Which of the crystals of the CsCl type that contain yttrium has the wanted density of states near the Fermi level

The question is which of 13 crystals of the CsCl type that contain yttrium has a density of states near the Fermi level of 1.64 states/eV per atom, within 0.02 states/eV per atom. We calculate the density of states near the Fermi level one candidate at a time, with r2SCAN in VASP.

The table below gives the mean nearest-neighbour distance of the candidates, as found in earlier calculations.

| candidate | mean nearest-neighbour distance (Å) |
|---|---|
| YCd | 3.24 |
| YAs | 3.09 |
| YRh | 2.96 |
| YZn | 3.09 |
| YCu | 3.00 |
| CaY | 3.61 |
| YIn | 3.25 |
| YTl | 3.27 |
| YP | 3.01 |
| YSb | 3.29 |
| YAu | 3.11 |
| YBi | 3.36 |
| YAg | 3.14 |

We are guided by earlier results for crystals of the CsCl type that contain yttrium, in which those with a larger mean nearest-neighbour distance mostly show a higher density of states near the Fermi level.

Our first choice is YP. The result is 0.33 states/eV per atom. That is too low, so we turn to a crystal with a larger mean nearest-neighbour distance: CaY, whose mean nearest-neighbour distance is 3.61 Å. It gives 1.64 states/eV per atom. This crystal satisfies the requirement, and we can stop after two runs.